The goal is the pressure at which SnO (Cmce) has a lattice parameter c of 11.33 Å, to within 0.04 Å. Each run uses rev-vdW-DF2 in VASP 6.6.1. Only 0, 2, 4 and 6 GPa are open to calculation.

We start at 0 GPa and get 12.13 Å.

So far the result is too high. We know that pressure usually shortens the lattice parameters. That points to 4 GPa, which gives 11.49 Å.

The direction was right, the step too small. Next is 6 GPa, which gives 11.34 Å.

That is within the tolerance, so no further run is needed. Total: three runs.

Here are all the runs, in the order they were done.

```
pressure (GPa),c (Å)
0,12.13
4,11.49
6,11.34
```